In this section I look for the biaxial strain in the (001) plane that brings the Young's modulus of SrS (rock salt) to 81.5 GPa, within 0.5 GPa, with calculations done in Quantum ESPRESSO at the PBEsol level. Only the settings -1.5, -0.75, 0, +0.75 and +1.5 % were available for the runs.

At 0 %, the first calculation gives 85.5 GPa. This value is higher than the target, and to find out which way to go a second run was made at +1.5 %, which gives 80.1 GPa.

With the target between the results for 0 % and +1.5 %, the setting +0.75 %, which lies between these two, was tried next and gives 82.8 GPa. Neither +0.75 % nor +1.5 % meets the tolerance, although the target of 81.5 GPa lies between their results and the two settings are neighbours. The closest result is 82.8 GPa, from +0.75 %. Drawing a straight line between both results gives about +1.11 % for the target.